## The density of crystals of two elements and the search for a target value

Among 12 crystals of two elements, one with a density of 5.73 g/cm³ (tolerance 0.20 g/cm³) is sought. Each candidate is calculated in turn with PBE in Quantum ESPRESSO. Each candidate's mean atomic mass is known beforehand and given below.

| candidate | structure | mean atomic mass (u) |
|---|---|---|
| CsF | rock salt | 76 |
| HfS2 | fluorite | 81 |
| VH | rock salt | 26 |
| WN | rock salt | 99 |
| LiGa | Fd-3m | 38 |
| LiAl3 | Cu3Au type | 22 |
| Nb5Sb4 | I4/m | 106 |
| Al3Cu | P-3m1 | 36 |
| MoN | rock salt | 55 |
| ZrTe | Pnma | 109 |
| CoSi | NiAs type | 44 |
| MgTe | rock salt | 76 |

Among crystals of two elements, a higher mean atomic mass has mostly gone with a higher density in earlier results, and the choice follows this.

1. Start with Nb5Sb4: 8.15 g/cm³.
2. Too high. Next is HfS2, whose mean atomic mass is lower (81 u). Result: 6.66 g/cm³.
3. Linear estimate from the last two results: mean atomic mass about 65 u. Closest remaining: MoN at 55 u, result 8.98 g/cm³.
4. The result for MoN moved away from the target, against the rule of thumb, so mean atomic mass is not all that counts. The search continues. To come down, the search turns to a lower mean atomic mass: VH (mean atomic mass 26 u) yields 5.63 g/cm³.

So this crystal is the one sought.